We look for a volume per atom of 10.7 Å³, within 0.5 Å³, among 12 crystals that contain silicon. The candidates are calculated one after the other with PBE, run in VASP.

The mean atomic mass is already known for every candidate. It is listed below.

```
candidate  structure  mean atomic mass (u)
Ru2SiGe3      P4/mmm                 74.69
SiB2          P6/mmm                 16.57
Si2Br         P3_121                 45.36
Si3C3N8          P-6                 16.60
Ga2SiS          P4mm                 49.90
HfSi2B2       P6/mmm                 51.26
Si3F           Im-3m                 25.81
GaSi3       P6_3/mmc                 38.49
Si2B3             Cm                 17.72
Fe2Si          P-3m1                 46.59
Si2C            P2_1                 22.73
Si7Ge           Amm2                 33.65
```

Earlier results for crystals that contain silicon show that those with a higher mean atomic mass mostly have a larger volume per atom. We use this to guide the choice.

Our first calculation is for SiB2. The volume per atom is 9.1 Å³. The result falls short of the target. So we look for a higher mean atomic mass and take Si2C, with 22.73 u. Its result is 13.0 Å³. The last two results define a straight line. It reaches the target at a mean atomic mass of roughly 19.10 u, so we take Si2B3, with 17.72 u. The result is 10.6 Å³. The result lies within the tolerance, so we have found the crystal we wanted after three runs.